The aim here is to find the biaxial strain in the (0001) plane at which the mean nearest-neighbour distance of Ti4C3N (R-3m) reaches 2.127 Å, to within 0.001 Å. This was done with calculations using AM05 in VASP 6.6.1. Because the available runs cover just -0.75, 0, +0.75 and +1.5 %, the question can only be answered to the resolution of these settings.

I started at 0 %, which gives 2.119 Å. It is known that stretching a crystal usually moves its atoms apart. As the result up to this point was too low, this pointed towards +1.5 %, which gave 2.135 Å.

A linear estimate based on the last two runs gives about +0.75 %. The nearest available setting is +0.75 %, and there the result is 2.127 Å. As this falls within the tolerance, no further runs were needed.

The table below lists all of the runs described above, in the order in which they were carried out.

| strain (%) | mean nearest-neighbour distance (Å) |
|---|---|
| 0 | 2.119 |
| 1.5 | 2.135 |
| 0.75 | 2.127 |